Among 12 crystals of space group P3m1 that contain oxygen, which one reaches a density of 5.0 g/cm³ within 0.1 g/cm³? MACE-MPA-0 calculations in MACE test one candidate at a time.

Known values of the mean atomic mass for all candidates:

| candidate | mean atomic mass (u) |
|---|---|
| Mg3ZnO4 | 25.29 |
| InAgSO | 67.69 |
| Rb2KTa2NbO9 | 53.92 |
| Zn4SO3 | 42.70 |
| AlCuO2 | 30.63 |
| Hf2Cd3SnO9 | 63.79 |
| ReWMoO9 | 50.83 |
| NdYO3 | 56.23 |
| CaMgZnO3 | 29.63 |
| YScAl2O6 | 28.38 |
| Zn7CdO8 | 43.63 |
| LiCuO2 | 25.62 |

Among crystals of space group P3m1 that contain oxygen, a higher mean atomic mass has mostly gone with a higher density in earlier results, and the search uses this as a guide. The calculation for InAgSO comes first and yields 5.5 g/cm³. To lower the result, a crystal with a lower mean atomic mass is taken: Hf2Cd3SnO9 (63.79 u). Its result is 7.7 g/cm³. This goes against the rule of thumb: the value for Hf2Cd3SnO9 lies further from the target. Other factors besides the mean atomic mass play a part. Since the value lies above the target, AlCuO2 is chosen next for its lower mean atomic mass of 30.63 u. It yields 4.4 g/cm³. The result is too low. A crystal with a higher mean atomic mass follows, Zn4SO3 at 42.70 u, and gives 5.0 g/cm³. Its result meets the target of 5.0 g/cm³ within the tolerance, and the search among the crystals ends.